At which biaxial strain in the (001) plane does the density of V2RuWO10 (Pmn2_1) come to 4.043 g/cm³, within 0.004 g/cm³? We run PBE calculations in the unnamed plane-wave code to find out. At present the workflow accepts just the settings 0, +1, +2 and +3 %.

The first run, at +3 %, gives 3.990 g/cm³.

The current value is too low, and stretching a crystal usually lowers its density. The next run therefore uses +1 % and returns 4.043 g/cm³.

That meets the tolerance, and the search for 4.043 g/cm³ ends here.